The aim is to find the biaxial strain in the (001) plane at which CsCl (CsCl type) has a density of 4.263 g/cm³ (tolerance 0.010 g/cm³). Calculations were run with PBEsol in Quantum ESPRESSO. The available settings are limited to -1.5, -0.75, 0, +0.75 and +1.5 %.

The search begins at 0 %, which yields 4.169 g/cm³. The current value is too low, and stretching a crystal usually lowers its density. The search therefore continued with −0.75 %, which produced 4.216 g/cm³.

From a linear estimate the target should lie at roughly −1.50 %. The run is made at −1.5 %, the closest available setting, and returns 4.264 g/cm³. The setting −1.5 % gives 4.264 g/cm³, which is close enough to 4.263 g/cm³. This concludes the search, after three runs.